What we set out to find was the pressure that brought the lattice parameter a of InBSbAs (R3m) to 3.2765 Å within 0.0020 Å, using PBEsol calculations in Quantum ESPRESSO. Only the settings 0, 1, 2 and 3 GPa are admissible for the calculations.

At 0 GPa, the starting point, the calculation gave 3.3142 Å. Since pressure usually shortens the lattice parameters, and our value was too high, we went to 2 GPa next. It came out at 3.2889 Å. We drew a straight line through the last two points, which hit the target near 3.0 GPa. We ran at 3 GPa, the closest setting we had, and got 3.2771 Å. That was within the tolerance, so we stopped there.